Finding the wanted mean nearest-neighbour distance among crystals of three elements

The task is to find, among 13 crystals of three elements, one whose mean nearest-neighbour distance is 2.480 Å, within 0.040 Å. I calculate candidates one by one with PET-OMAD-S in UPET. Each candidate's mean atomic mass, already known beforehand, is in the table below.

| candidate | structure | mean atomic mass (u) |
|---|---|---|
| HfSi2O6 | C2 | 37 |
| InBiS | P3m1 | 119 |
| In5Sb3As2 | I-4m2 | 109 |
| BaGe2Sn | Cmcm | 100 |
| CaCrS4 | I4_1/amd | 37 |
| BaMg2N2 | P2/m | 43 |
| Al2GaAs3 | Imm2 | 58 |
| Zr2NbC3 | Immm | 52 |
| Si6GeC | Pm | 32 |
| ZrSiC2 | P6_3mc | 36 |
| MgSiO3 | R-3 | 20 |
| K2BrCl | C2/m | 48 |
| LuPtSi | Pnma | 133 |

The choice follows a trend from earlier results for crystals of three elements: a higher mean atomic mass mostly comes with a larger mean nearest-neighbour distance.

1. The first candidate is CaCrS4, with a mean nearest-neighbour distance of 2.193 Å.
2. Since the result lies below the target, I pick Zr2NbC3, whose mean atomic mass is higher at 52 u. It gives 2.274 Å.
3. Going by a straight line through the last two results, the target lies near a mean atomic mass of 90 u. The closest remaining candidate is BaGe2Sn, at 100 u, which gives 2.909 Å.
4. From the last two results, a straight line gives about 68 u for the mean atomic mass. I take Al2GaAs3 (58 u), the nearest candidate left, and get 2.457 Å.

That is within the tolerance, so this is the crystal the search was for.